At which share of Ag replaced by Au does the density of InAgIN (I2_12_12_1) reach 6.718 g/cm³, within 0.070 g/cm³? To answer this, we ran PBE calculations in VASP. Keep in mind that results exist only at 0, 25, 50, 75 and 100 %.

A first calculation at 100 % comes out at 7.473 g/cm³.

An extreme setting was tried first. The value there is too high. Only one direction is left open. Setting 50 % is run next. It yields 6.734 g/cm³. This lands within the tolerance around the target of 6.718 g/cm³, so no further runs are needed.